Screening crystals that contain selenium for a wanted linear thermal expansion coefficient at 300 K

This search goes through 8 crystals that contain selenium to find one with a linear thermal expansion coefficient at 300 K of 30.24 ×10⁻⁶/K, within 1.00 ×10⁻⁶/K. The linear thermal expansion coefficient at 300 K is calculated for one candidate at a time, using PET-OMAD-S in UPET 0.3.1.

The table below lists the formation energy for each candidate, as found in earlier calculations.

```
candidate     structure  formation energy (eV/atom)
MgZn3Se4          P-43m                      −0.796
BeSe        zinc blende                      −0.812
CdPb2SeS2         P-3m1                      −0.527
MgZn2TeSe2         P3m1                      −0.733
Li8SeS3           Pm-3m                      −1.334
LiYSe2             R-3m                      −1.728
Te5Se                P1                      −0.004
K8Se3S            Pm-3m                      −1.087
```

Earlier results for crystals that contain selenium show that those with a higher formation energy mostly have a smaller linear thermal expansion coefficient at 300 K. We use that to pick the next candidate. Our first calculation is for MgZn3Se4. The result is 6.44 ×10⁻⁶/K. Since that falls short, we go for a lower formation energy. LiYSe2, with a formation energy of −1.728 eV/atom, gives 30.21 ×10⁻⁶/K. This crystal meets the target of 30.24 ×10⁻⁶/K within the tolerance, and the search ends.